Question: at which pressure does the mean nearest-neighbour distance of TaAgW3 (Cm) reach 2.7279 Å, within 0.0010 Å? Calculations with EAM in LAMMPS are used to answer it. Only the following settings can be checked: 0, 2.5, 5 and 7.5 GPa.

At 0 GPa, the starting point, the result is 2.7423 Å. The value so far is too high. Since pressure usually brings the atoms closer together, the next run moves to 2.5 GPa, which gives 2.7352 Å. The next setting comes from a straight line through the last two runs, which hits the target at roughly 5.1 GPa. Nearest available is 5 GPa, with 2.7281 Å. That is within tolerance of the target, so the search stops here.

All runs described above are listed below in the order they were made.

| pressure (GPa) | mean nearest-neighbour distance (Å) |
|---|---|
| 0 | 2.7423 |
| 2.5 | 2.7352 |
| 5 | 2.7281 |